The task is to find the pressure at which the mean nearest-neighbour distance of Cs3LuBr6 (Fm-3m) reaches 3.0578 Å, within 0.0040 Å. We answer this with PET-OMAD-S calculations in UPET 0.3.1. The available settings are 0, 0.5, 1 and 1.5 GPa. Calculations at any other setting cannot be requested.

At 0 GPa, the first calculation gives 3.0893 Å. The current value is too high. Since pressure usually brings the atoms closer together, the next setting has to lie on the side that corrects this, which is 1 GPa. It gives 3.0413 Å. From a straight line through the last two points, the target should lie near 0.66 GPa. The nearest setting we can use is 0.5 GPa, and it gives 3.0589 Å. That is close enough: 3.0589 Å at 0.5 GPa. The search is finished after three runs.